## Finding the biaxial strain in its plane that gives NbWS4 (single layer) the wanted work function

The goal is a work function of 6.00 eV for NbWS4 (single layer), within 0.01 eV. We change the biaxial strain in its plane and calculate the work function with PBEsol, using VASP. The available settings are 0, +1, +2 and +4 %. No other values can be used.

The first run is at 0 %. It gives 5.92 eV. The first run used the setting at one end of the range, and its value is too low. Only settings on one side are left. The next run uses +2 %. It gives 5.97 eV. A straight line through the last two points crosses the target near +3.2 %. The closest setting we can run is +4 %. It gives 6.02 eV. No setting meets the tolerance. The neighbouring settings +2 % and +4 % give results on either side of 6.00 eV. The better of the two is +4 %, at 6.02 eV. Linear interpolation puts the target near +3.2 %.

For reference, the table below lists the runs in the order in which they were carried out.

| strain (%) | work function (eV) |
|---|---|
| 0 | 5.92 |
| 2 | 5.97 |
| 4 | 6.02 |